Goal of this workflow: an effective electron mass of 0.93 mₑ (within 0.04 mₑ) for Pt2SnTe3SeS2 (single layer), reached by adjusting the strain along a shortest lattice vector under uniaxial stress. Each run is an r2SCAN calculation in GPAW 26.7.0. The set of settings that can be run is fixed to -2.4, -1.2, 0, +1.2 and +2.4 %.

At 0 %, the first calculation comes out at 1.05 mₑ.

We are above the target, but one run does not give us a slope. At +1.2 %, the next run gives 1.28 mₑ.

We reverse the direction of the search and run at −2.4 %. There the value is 0.85 mₑ.

A straight line through the last two runs reaches the target at about −1.7 %. The nearest available setting is −1.2 %, which gives 0.94 mₑ.

The result of 0.94 mₑ at −1.2 % is within tolerance, and the search ends here after four runs.